Selection of a crystal by minimum direct gap from crystals that contain oxygen

Target: a minimum direct gap of 1.8 eV, within 0.1 eV. Candidates: 12 crystals that contain oxygen. Method: RPBE in VASP 6.6.1, one candidate per run.

Known values of the formation energy, from previous calculations, for all candidates:

```
candidate	formation energy (eV/atom)
ZrSnO3 (cubic perovskite)	-2.18
LaTaO4 (P-4m2)	-2.73
SrHfAl2O6 (R32)	-2.79
ZrHfPb2O6 (R3m)	-2.39
Al2O3 (R-3c)	-2.82
MgO2 (Pa-3)	-1.55
SiCO4 (P-3m1)	-1.27
AlFe2BiO6 (R3)	-1.46
Sc2SeO2 (I4/mmm)	-2.71
BaTiAl2O6 (I-42m)	-2.48
LuTaO4 (P-4m2)	-2.91
HfSiO4 (P-3m1)	-2.83
```

For crystals that contain oxygen, earlier results link a higher formation energy to a smaller minimum direct gap in most cases. Candidates are chosen with this in mind. The first candidate is SiCO4. Its minimum direct gap comes out as 1.4 eV. The value is too low. The candidate AlFe2BiO6 has a lower formation energy, -1.46 eV/atom, and its result is 0.8 eV. AlFe2BiO6 moved the value away from the target. The formation energy is therefore not the only factor, and the search continues. Since the value is below the target, the search moves to a lower formation energy. ZrSnO3, at -2.18 eV/atom, yields 1.8 eV. The search ends with this crystal.